This search looks among 13 crystals of space group Pm-3m that contain oxygen for a Debye temperature of 344 K, within 10 K, calculating one candidate at a time with PBEsol in VASP.

The table lists the mean atomic mass of each candidate, which is already known.

| candidate | mean atomic mass (u) |
|---|---|
| La3InO | 110 |
| Cd3CoO4 | 58 |
| K3AuO | 66 |
| Sr3SnO | 80 |
| Li3BrO | 23 |
| Ba4SeO3 | 85 |
| Sc3InO | 53 |
| Sr4Te3O | 94 |
| Ba3SnO | 109 |
| Ca3SnO | 51 |
| Mg3NiO4 | 24 |
| BaSr3O4 | 58 |
| Ce3InO | 110 |

The choice is guided by earlier results for crystals of space group Pm-3m that contain oxygen: those with a higher mean atomic mass mostly have a lower Debye temperature.

The search begins with Ba3SnO, which gives 228 K. Sr4Te3O follows, as its mean atomic mass of 94 u is lower and the last result was too low. The result is 235 K. Since the result is too low, Sr3SnO is chosen for its lower mean atomic mass (80 u). It gives 309 K. A straight line through the last two results puts the target at a mean atomic mass of about 73 u. Of those left, K3AuO comes nearest (66 u), and it gives 196 K. The result for K3AuO moved away from the target, against the rule of thumb, so mean atomic mass is not all that counts. The search goes on. Ca3SnO follows, as its mean atomic mass of 51 u is lower and the last result was too low. The result is 420 K. Cd3CoO4 follows, as its mean atomic mass of 58 u is higher and the last result was too high. The result is 345 K. That value lies within the tolerance, and the search among crystals ends here after six runs.